### Target minimum direct gap in crystals that contain aluminium

Among 12 crystals that contain aluminium, one with a minimum direct gap of 1.992 eV, within 0.100 eV, is sought. The minimum direct gap is obtained with r2SCAN in the unnamed plane-wave code, one candidate per run. Earlier calculations provide the mean nearest-neighbour distance of all candidates. They are collected in the table below.

| candidate | structure | mean nearest-neighbour distance (Å) |
|---|---|---|
| ZnAlGaO4 | Imma | 1.9323 |
| Al2GaInSbAs3 | P1 | 2.4993 |
| AlIn5As6 | Cm | 2.5781 |
| AlGaCu2S4 | I-4 | 2.2778 |
| AlAuTe2 | I-42d | 2.6681 |
| Ga3AlAs4 | Amm2 | 2.4539 |
| KTi2AlO6 | P4/mmm | 2.0342 |
| Al2S3 | Cc | 2.2226 |
| Al2O3 | Pna2_1 | 1.7968 |
| AlGaO3 | Cm | 1.8206 |
| Al2GaIn2N5 | R3m | 1.9462 |
| Sc2AlN3 | I4/mmm | 2.0861 |

The candidates are crystals that contain aluminium. For such crystals that contain aluminium, earlier results link a larger mean nearest-neighbour distance with a smaller minimum direct gap in most cases. The choice relies on this link. The first candidate is AlAuTe2, with a minimum direct gap of 0.729 eV. The result is too low, so the next candidate has a smaller mean nearest-neighbour distance: Ga3AlAs4, at 2.4539 Å. It gives 1.179 eV. Joining the two most recent results by a straight line indicates a mean nearest-neighbour distance of about 2.0669 Å. Among those left, Sc2AlN3 (2.0861 Å) lies nearest and gives 0.791 eV. For Sc2AlN3, the result departs from the rule of thumb and moves away from the target. Factors besides mean nearest-neighbour distance play a role here. The search proceeds. Since the value is below the target, a crystal with a smaller mean nearest-neighbour distance is chosen next. This is AlGaO3 (1.8206 Å), which gives 4.179 eV. On a linear estimate, the target corresponds to a mean nearest-neighbour distance of about 1.9920 Å. Among the candidates not yet tried, KTi2AlO6 is closest with 2.0342 Å. Its result is 1.973 eV. With this result the target of 1.992 eV is met, and the search stops after five runs.